Question: which of 11 crystals that contain zinc has a minimum direct gap of 0.33 eV, within 0.07 eV? The minimum direct gap is calculated with PBE in Quantum ESPRESSO, one candidate at a time.

The mean atomic mass of each candidate is already known:

| candidate | mean atomic mass (u) |
|---|---|
| Zn3SO2 (Cmc2_1) | 43.4 |
| Zn8Te3SeS4 (P3m1) | 69.6 |
| Zn4CdTe2S3 (R3m) | 72.5 |
| ZnHgS2 (P6_3mc) | 82.5 |
| ZnSn2PbO4 (I4mm) | 71.7 |
| Zn2Al2GaInO8 (Pm) | 35.5 |
| Zn5Pb2SeS6 (R3m) | 72.3 |
| Zn2InCuSe4 (I-42m) | 78.1 |
| Zn5Cd3O8 (Pm) | 49.5 |
| Mg6ZnS7 (R-3m) | 31.1 |
| Zn5Te4S (R3m) | 86.9 |

Earlier data on crystals that contain zinc help here. Those with a higher mean atomic mass tend to have a smaller minimum direct gap. So the mean atomic mass points to the next candidate.

1. The first candidate is Zn2Al2GaInO8. Its minimum direct gap comes out at 1.85 eV.
2. Too high. Next comes a crystal with a higher mean atomic mass, Zn2InCuSe4 (78.1 u). Result: 0.17 eV.
3. The last two results define a straight line. It meets the target near a mean atomic mass of 74.0 u. Closest left: Zn4CdTe2S3, at 72.5 u, giving 0.33 eV.

The tolerance is met, so this is the crystal we wanted.